We want to find the strain along [11-20] under uniaxial stress at which W2SeS3 (P3m1) has a density of 8.746 g/cm³, give or take 0.008 g/cm³. To get there we run PET-OMAD-S+D3(BJ) calculations in UPET 0.3.1. The settings we can run are 0, +1, +2 and +3 %, and those are the only ones available to us.

We begin at 0 %, which gives 8.796 g/cm³. Here the physics tells us where to go: stretching a crystal usually lowers its density. Our value is too high, so we step to +1 % and get 8.744 g/cm³. This result is close enough to the target of 8.746 g/cm³, which ends the search.